**Screening crystals that contain aluminium by minimum direct gap**

The task is to find which of 15 crystals that contain aluminium has a minimum direct gap of 1.63 eV, to within 0.20 eV. Calculations with G0W0@PBEsol in VASP 6.6.1 give the minimum direct gap of one candidate at a time. All calculations start from structures that r2SCAN had already relaxed.

The known mean atomic mass of the candidates is collected in the following table.

| candidate | structure | mean atomic mass (u) |
|---|---|---|
| ScAlO3 | cubic perovskite | 24 |
| Al3GaAs3P | R3m | 51 |
| SrZrAl2O6 | R32 | 33 |
| AlInP2 | P3m1 | 51 |
| Be2AlCuS4 | I-42m | 30 |
| Y3AlInN5 | Cm | 48 |
| InAlN2 | P3m1 | 42 |
| Cs2AlGaS4 | C2 | 61 |
| GaAlAs2 | P3m1 | 62 |
| AlGaIn2As4 | Cm | 78 |
| ScAlO3 | P4/mbm | 24 |
| Al2AsP | Pmn2_1 | 40 |
| Al2GaInSb4 | Cm | 91 |
| AlInCu2O4 | P2/m | 42 |
| GaAlAs2 | P-4m2 | 62 |

For crystals that contain aluminium, earlier results link a higher mean atomic mass to a smaller minimum direct gap in most cases, and the search relies on this link. The search starts with ScAlO3 (P4/mbm), whose minimum direct gap comes out at 4.28 eV. Since the value is too high, the search moves to GaAlAs2 (P3m1), whose mean atomic mass is higher at 62 u. Its result is 1.74 eV. This crystal is the one the search looks for, so the search ends.